This section searches for the pressure that brings the density of BaHfTi2O6 (P4/mmm) to 7.8 g/cm³, within 0.1 g/cm³. All runs use PBEsol in VASP 6.6.1. Only the settings 0, 4, 8 and 16 GPa are open to us for calculations.

The search starts at 0 GPa, where the result is 7.3 g/cm³. So far the result is too low. We know that pressure raises the density. This points to 8 GPa, which yields 7.5 g/cm³. A linear estimate from the last two points puts the target at about 20.0 GPa. The closest setting available is 16 GPa, and it yields 7.8 g/cm³. Since the value is within the tolerance, the search ends.

To keep track of the steps, the table below sets out every run in the order in which it happens.

| pressure (GPa) | density (g/cm³) |
|---|---|
| 0 | 7.3 |
| 8 | 7.5 |
| 16 | 7.8 |